Target: density of BeAl (WC type) equal to 2.446 g/cm³ within 0.007 g/cm³, varying pressure. Method SevenNet-0, code SevenNet 0.13.0. The setting can only take the values 0, 2, 4, 6 and 8 GPa.

First run, at 0 GPa: 2.348 g/cm³. The value so far is too low. Since pressure raises the density, the next setting to try is 2 GPa, which gives 2.382 g/cm³. The last two runs, joined by a straight line, reach the target at roughly 5.8 GPa. At 6 GPa, the nearest possible setting, the result is 2.448 g/cm³. The target was 2.446 g/cm³, and this result is within the tolerance, which ends the search.